Here's a search for the biaxial strain in the (001) plane at which BaTiO3 (Amm2) has a density of 5.98 g/cm³ (tolerance 0.01 g/cm³). All runs are LDA, done in GPAW. We can only run at 0, +1, +2 and +3 %, which means the closest match among those is the best we can report.

Starting at 0 %, the result is 6.25 g/cm³.

As the value is too high and stretching a crystal usually lowers its density, the search shifts to +1 %. That run gave 6.16 g/cm³.

The linear estimate from the last two runs is about +3.0 %. I used the nearest available setting, +3 %, and got 5.98 g/cm³.

That sits within the tolerance of the target, so no further runs are needed. Total: three runs.

For reference, this table lists every run from above in the order they were done.

| strain (%) | density (g/cm³) |
|---|---|
| 0 | 6.25 |
| 1 | 6.16 |
| 3 | 5.98 |